For Ba3BPO7 (P6_3mc), the goal is a uniaxial stress of -1.00 GPa within 0.20 GPa, and r2SCAN calculations in VASP are used to find the strain along [0001] under uniaxial stress that achieves it. Because the runs could be performed only at -1.5, -0.75, +0.75 and +1.5 %, the search for the wanted value is restricted to these settings.

We begin at +1.5 %, which yields 1.58 GPa. The value so far was too high. Because more stretching needs more tensile stress, the next run used -0.75 %, which gave -0.87 GPa. This lies within the tolerance, so the search ends here.